Finding the biaxial strain in the (110) plane that gives VO (rock salt) the wanted in-plane stress

We look for the biaxial strain in the (110) plane that gives VO (rock salt) an in-plane stress of -2.447 GPa, within 0.500 GPa. Each run is a PBEsol calculation in VASP. The available settings are -3, -1.5, +1.5 and +3 %. No other values can be used.

The first run is at +3 %. It gives 3.171 GPa. With -1.5 % we get -2.481 GPa. We chose this setting because the last value was too high and more stretching needs more tensile stress.

We are close enough to -2.447 GPa now, so we stop. In total we made two runs. By interpolation between the runs, the value -2.447 GPa lies at about -1.47 %.